The question was at which share of Nb replaced by Ta NbCrN2 (P3m1) would have a density of 6.00 g/cm³, to within 0.20 g/cm³. Calculations with PET-OMat-S in UPET 0.3.1 were used to answer it. The only settings at which runs could be carried out were 0, 33.3, 66.7 and 100 %.

The first setting tried was 100 %, and the result was 9.05 g/cm³. Since the first run had been at the end of the available settings and its value was too high, the remaining candidates all lay on one side. Running 66.7 % next gave 8.01 g/cm³. A straight line through the last two runs reached the target at about 2 %. The nearest available setting was 0 %, which gave 5.97 g/cm³. The result was within the tolerance, and the search ended here after three runs.